Here the search runs over 9 crystals with the bcc structure. The aim is an elastic constant C12 of 192.9 GPa, within 7.0 GPa, and each candidate is calculated separately with LDA in CP2K 2026.2.

For each candidate, the mean nearest-neighbour distance is already known from previous calculations, and the table below gathers them.

| candidate | mean nearest-neighbour distance (Å) |
|---|---|
| Na | 3.563 |
| As | 2.852 |
| Sb | 3.233 |
| Cr | 2.413 |
| V | 2.535 |
| In | 3.193 |
| Mo | 2.697 |
| K | 4.434 |
| Fe | 2.398 |

The choice is guided by what earlier results show for crystals with the bcc structure: a larger mean nearest-neighbour distance usually comes with a lower elastic constant C12.

We begin with K and obtain 4.0 GPa. Since the value is too low, the next candidate is As, with a smaller mean nearest-neighbour distance of 2.852 Å. Its result is 79.0 GPa. The value falls short, so we pick Fe, whose mean nearest-neighbour distance is smaller at 2.398 Å. It yields 190.8 GPa. Its result lies within the tolerance of the target, so this is the crystal sought, found after three runs.